The question here is what pressure brings the volume per atom of GaInO3 (R-3) to 10.75 Å³, within 0.04 Å³. Runs with PBEsol in VASP 6.6.1 are used to find it. The data set contains runs for 0, 4, 8 and 16 GPa, and for no other settings.

The first setting tried is 0 GPa, and the result is 11.20 Å³. So far the value is too high. It is known that pressure lowers the volume per atom. This points to 8 GPa as the next setting, and the run there gives 10.77 Å³. This meets the target of 10.75 Å³ within the tolerance. The search took two runs in total.